We look for the biaxial strain in the (100) plane that brings the volume per atom of WMo4 (I4/m) to 15.32 Å³, within 0.02 Å³, using LDA calculations in VASP. Only the settings 0, +0.5, +1 and +1.5 % are available for runs.

Starting at 0 %, the result is 15.20 Å³. The result so far is too low. As stretching a crystal usually gives it more volume, the search moves to +0.5 %, which yields 15.29 Å³.

Not far enough yet. At +1.5 %, further in the same direction, the result is 15.46 Å³. The runs at +0.5 % and +1.5 % bracket the target. A run at +1 %, between them, gives 15.38 Å³. The search ends without a match. Between +0.5 % and +1 % the result passes through 15.32 Å³, but neither run falls within the tolerance. +0.5 % comes closest with 15.29 Å³, and a straight line between the two results suggests about +0.67 %.